For Ta2Nb5VN8 (P3m1), the pressure that gives a lattice parameter a of 3.108 Å, within 0.003 Å, is sought with PBE calculations in the unnamed plane-wave code. Only the settings 0, 3, 6, 9 and 12 GPa are available for runs.

At 0 GPa, the result is 3.161 Å.
The current value is too high. As pressure usually shortens the lattice parameters, the search steps to 6 GPa and obtains 3.125 Å.
A linear estimate from the last two runs puts the target near 8.8 GPa. The closest setting, 9 GPa, yields 3.108 Å.
The result lies within tolerance, and the search is complete after three runs.